The task is to find a crystal with a band gap of 1.98 eV, within 0.09 eV. There are 10 films that contain bromine to choose from. We calculate them one by one with PBE in Quantum ESPRESSO.

We already have the mean nearest-neighbour distance for all candidates from earlier calculations. They are listed below.

```
candidate        crystal structure                     film  mean nearest-neighbour distance (Å)
MnPBr(100)                  Pca2_1                    8.8 Å                                2.297
ZnHgBiBr(11-20)               P3m1                    7.0 Å                                2.691
KScBr4(010)                   Cmmm                   15.9 Å                                2.753
ZrBrCl(100)                 P4/nmm                    9.3 Å                                2.596
Cd3Br2F4(111)                    –  10 Å, Br at the surface                                2.462
CsPbBr3(100)                I4/mcm                    4.2 Å                                3.080
ScV2BrN2(11-20)              P-6m2                    6.2 Å                                2.045
Sr2CuBr2O2(100)             I4/mmm                    4.0 Å                                2.369
Mg2Zn2BrF7(100)                  –  13 Å, Br at the surface                                2.072
SrCaBr4(11-20)                R-3m                    7.8 Å                                3.044
```

The mean nearest-neighbour distance helps us here. In earlier results for films that contain bromine, crystals with a larger mean nearest-neighbour distance mostly also had a larger band gap.

1. The search begins with Sr2CuBr2O2(100), which gives 0.00 eV.
2. The value is below the target. Next comes CsPbBr3(100), whose mean nearest-neighbour distance is larger at 3.080 Å. The result is 1.94 eV.

The result is close enough to 1.98 eV, and the search stops here.